Tl6SbAsO6 (Cm): volume per atom against pressure

At which pressure does the volume per atom of Tl6SbAsO6 (Cm) reach 20.895 Å³, within 0.200 Å³? Calculations with PBE in VASP 6.6.1 answer this. Calculations can be done for 0, 1, 2 and 3 GPa and for no other setting.

A run at 3 GPa comes first. It gives 20.078 Å³. So far the result is too low. Since pressure lowers the volume per atom, the next run uses 1 GPa. The result is 22.212 Å³. The last two runs, joined by a straight line, hit the target near 2.2 GPa. The closest available setting is 2 GPa, which gives 20.790 Å³. This falls within the tolerance of the target value, 20.895 Å³. The search ends after three runs.